Calculations with PBE in the unnamed code were used to find the strain along [001] under uniaxial stress giving Ti3CoPd2Ge3 (Amm2) a volume per atom of 15.26 Å³, within 0.01 Å³. Runs were possible only at the following settings: -2, -1, 0, +1 and +2 %.

The search began at 0 %, which gave 15.17 Å³. With the value so far too low, the search moved to the side indicated by the physics, because stretching a crystal usually gives it more volume. The run at +2 % gave 15.26 Å³. The search closed at +2 %, where the value of 15.26 Å³ met the target of 15.26 Å³.